The target is an ionisation energy of 5.462 eV, within 0.200 eV. There are 15 films with (100) faces to choose from. Candidates are calculated one by one, using HSE06@PBE in GPAW. Before these calculations, the structures were relaxed. The method for that step was PBE.

For each candidate, the band gap has already been calculated. The values are collected below.

| candidate | crystal structure | film | band gap (eV) |
|---|---|---|---|
| Bi2Se3(100) | Pnma | 11.7 Å | 1.6 |
| Al2GaAs3(100) | I-4m2 | 4.1 Å | 2.5 |
| MgF2(100) | rutile | 4.7 Å | 8.6 |
| Zn2CdSeS2(100) | Imm2 | 6.0 Å | 2.8 |
| KAlF4(100) | I-4m2 | 14.6 Å | 8.4 |
| GaAlAs2(100) | P-4m2 | 6.1 Å | 0.9 |
| HfO2(100) | Pca2_1 | 13.2 Å | 5.9 |
| Si3Ge(100) | P2/m | 19.2 Å, H-capped | 1.3 |
| Mg3ZnO4(100) | I4/mmm | 8.5 Å | 4.0 |
| BiSbSe3(100) | Pnma | 5.8 Å | 1.5 |
| AlGaO3(100) | C2/m | 5.9 Å | 4.7 |
| In5AsP4(100) | Imm2 | 6.4 Å | 1.2 |
| LiBeAs(100) | – | 9 Å, Li at the surface | 1.7 |
| Zn3SO2(100) | Imm2 | 3.5 Å | 4.1 |
| MgZnO2(100) | Pmn2_1 | 9.9 Å | 3.8 |

The choice is guided by earlier results. In films with (100) faces, the band gap and the ionisation energy mostly rise together. A larger band gap points to a higher ionisation energy. The first calculation is for Bi2Se3(100). It gives an ionisation energy of 5.744 eV. This lies above the target. A smaller band gap should help. In5AsP4(100) is taken next, with a band gap of 1.2 eV. The result is 5.541 eV. The value lies within the tolerance. The crystal we wanted has been found.